Which of 12 crystals of space group Pm that contain nitrogen has a band gap of 2.655 eV, to within 0.100 eV? We calculate the band gap for one candidate at a time, using LDA in VASP 6.6.1.

For each candidate, the mean nearest-neighbour distance has been calculated before, and we gather these values in the table below.

```
candidate  mean nearest-neighbour distance (Å)
YScAlGaN4                                1.956
Nb2W3C2N3                                2.176
NbMo3C2N2                                2.164
Ta2W3C2N3                                2.181
HfSi2N4                                  1.768
SiC2N4                                   1.493
V2W3C2N3                                 2.111
AlBN2                                    1.525
NbWCN                                    2.027
ZrSi5N8                                  1.745
ScAlGa2N4                                1.915
Si5GeN8                                  1.734
```

Earlier results for crystals of space group Pm that contain nitrogen show that mean nearest-neighbour distance and band gap mostly move in opposite directions, so that a larger mean nearest-neighbour distance tends to go with a smaller value of band gap. We use this to guide the choice among the candidates.

1. The search opens with HfSi2N4, whose band gap is 2.413 eV.
2. The value lies below the target, so the next candidate should have a smaller mean nearest-neighbour distance. We take Si5GeN8, with 1.734 Å, and obtain 4.073 eV.
3. We are above the target and therefore move to a larger mean nearest-neighbour distance. For ZrSi5N8, at 1.745 Å, we find 2.636 eV.

This is the crystal we were looking for, and it took three runs to find it.